Crystals with the rock-salt structure screened for a target mean nearest-neighbour distance

This entry records the search for a crystal, among 12 crystals with the rock-salt structure, with a mean nearest-neighbour distance of 2.165 Å, within 0.040 Å. The mean nearest-neighbour distance is calculated with PW91 in GPAW, one candidate at a time. The mean atomic mass of each candidate is already known and is listed below.

```
candidate  mean atomic mass (u)
GeSe                       75.8
BaS                        84.7
HfC                        95.3
SnS                        75.4
SrTe                      107.6
GaN                        41.9
SrSe                       83.3
InN                        64.4
ZnSe                       72.2
YSe                        83.9
NaI                        74.9
CeTe                      133.9
```

Previous results for crystals with the rock-salt structure suggest that the mean nearest-neighbour distance is mostly larger when the mean atomic mass is higher, and the candidates are chosen accordingly.

1. For the first candidate, NaI, the calculation yields 3.263 Å.
2. That is too high, so the next candidate has a lower mean atomic mass: GaN, at 41.9 u. It gives 2.140 Å.

With this result inside the tolerance, the crystal sought has been found after two runs.